**Candidates for a given minimum direct gap from crystals of three elements**

The goal is to find, among 12 crystals of three elements, a crystal with a minimum direct gap of 4.077 eV. A deviation of 0.200 eV is accepted. The minimum direct gap of each candidate is computed separately with PBE in FLEUR MaX-R8.1. The atomic positions and cell shapes were taken from a prior PBEsol relaxation.

The known mean atomic mass of each candidate is given in the following table.

```
candidate	mean atomic mass (u)
BeHgS2 (R3m)	68.43
VCoSi (half-Heusler)	45.99
BaSrF4 (P4/mmm)	50.16
Zn4SeS3 (Pm)	54.58
ZnAl2S4 (spinel)	35.37
LiScO2 (I4_1/amd)	20.97
YNbO4 (Cmmm)	40.97
RbGeI3 (cubic perovskite)	107.76
LiMgAs (Pnma)	35.39
CaHF (half-Heusler)	20.03
Ba2OsH6 (Fm-3m)	52.33
K3BrCl2 (I4/mmm)	44.68
```

Within crystals of three elements, the mean atomic masses and minimum direct gaps from earlier results mostly move in opposite directions. A higher mean atomic mass thus points to a smaller minimum direct gap. This guides which candidate is tried next.

Candidate one is Zn4SeS3. Its calculated minimum direct gap is 1.886 eV. The result falls short of the target. So we choose ZnAl2S4, whose mean atomic mass is lower at 35.37 u. Its result is 2.507 eV. The value is below the target. The next candidate needs a lower mean atomic mass. CaHF has 20.03 u and gives 5.127 eV. From a linear estimate through the last two points, the target lies at a mean atomic mass of about 26.18 u. LiScO2, at 20.97 u, comes closest and returns 3.973 eV. This crystal meets the requirement. The search ends after four runs.